The question here is at which biaxial strain in the plane normal to [001] the shortest interatomic distance of GaN (zinc blende) reaches 1.933 Å, within 0.001 Å. I answered it with r2SCAN calculations in the unnamed code. Only a fixed set of settings could be run, namely -3, -2.5, -2, -1.5, -1, -0.5 and 0 %.

The first run, at -1.5 %, gave 1.939 Å. It is known that stretching a crystal usually moves its atoms apart. Because the current value was too high, this pointed to -2 % as the next setting, and the run there gave 1.936 Å. The last two runs, joined by a straight line, point to about -2.50 %. I therefore calculated at -2.5 % and obtained 1.933 Å. With this value inside the tolerance, I ended the search, having made three runs.